The task is to find the pressure that brings the density of Cr3GaO (Pm-3m) to 7.466 g/cm³ within 0.020 g/cm³. To this end, calculations were performed with PBE in ABINIT. Only the settings 0, 5, 10 and 15 GPa are open to calculation in the present work.

The initial run was made at 0 GPa and produced 7.138 g/cm³. Because pressure raises the density, a value that is too low indicates which side of the range to pursue. The run at 5 GPa was chosen on that basis and yields 7.303 g/cm³.

A straight line through the last two runs reaches the target at about 9.9 GPa. The nearest available setting is 10 GPa, which gave 7.452 g/cm³. The search is therefore complete, having required three runs in total.